We want to find the share of Ge replaced by Pb at which FeGe (P6/mmm) has a lattice parameter a of 5.3854 Å, to within 0.0100 Å, using PBEsol in VASP 6.6.1. Runs are only possible at the following settings: 0, 33.3, 66.7 and 100 %.

Starting from 66.7 %, the result is 5.3482 Å. This is too low, and a single run does not tell us which way to go, so a second run is made at 0 %. It gives 4.9018 Å. Since the last step took us further from the target, the next run is at 100 %, on the opposite side, and gives 5.3786 Å. This lies within the tolerance of the target, so the search ends here, after three runs.

Below, each run mentioned in the text appears once, in the same order as it was made.

| share replaced (%) | a (Å) |
|---|---|
| 66.7 | 5.3482 |
| 0 | 4.9018 |
| 100 | 5.3786 |